We look for the biaxial strain in the (110) plane at which CdSe (zinc blende) has a mean nearest-neighbour distance of 2.6225 Å (to within 0.0010 Å), using PBEsol in the unnamed plane-wave code. Runs can be performed at -3, -2, -1 and 0 %, but not at any intermediate setting.

A first run at 0 % gives 2.6335 Å. So far the value is too high. We know that stretching a crystal usually moves its atoms apart, so the search continues with -2 % and obtains 2.6132 Å.

The last two runs suggest, on a straight line, a setting of about -1.1 %. We use -1 % and get 2.6228 Å. The result falls within the tolerance, and no further runs are needed.